### Picking one of the crystals that contain aluminium by its volume per atom

We have 11 crystals that contain aluminium. We want one with a volume per atom of 26.903 Å³, give or take 0.600 Å³. Each candidate is calculated separately with PBEsol in VASP 6.6.1.

For each candidate, the mean atomic mass is already known. Here it is:

| candidate | structure | mean atomic mass (u) |
|---|---|---|
| AlGa2BN4 | Amm2 | 29.16 |
| Al4Co3Ru | Im-3m | 48.22 |
| Al2NiCu | Heusler | 44.05 |
| Al2Ga3As5 | I-4m2 | 63.77 |
| Al2GaSb2As | I-4m2 | 73.69 |
| Ti4AlInC2 | P-6m2 | 44.66 |
| AlBiO4 | P-42_1m | 49.99 |
| Al2GaBi2P | Imm2 | 95.44 |
| Al3In3As4P2 | Cm | 65.59 |
| LuMn2AlAs | I4mm | 77.35 |
| AlInSe3 | R-3c | 75.74 |

Here is a rule of thumb for crystals that contain aluminium. When the mean atomic mass is higher, the volume per atom is mostly larger, too. Earlier results support this, and we use it to choose.

First up is Ti4AlInC2, which gives 14.162 Å³. Below target. We go to LuMn2AlAs, with its higher mean atomic mass of 77.35 u, and get 15.788 Å³. The value is below the target. Next comes a crystal with a higher mean atomic mass: Al2GaBi2P, at 95.44 u. Its result is 27.455 Å³. This meets 26.903 Å³ within the tolerance. So the search has found its crystal.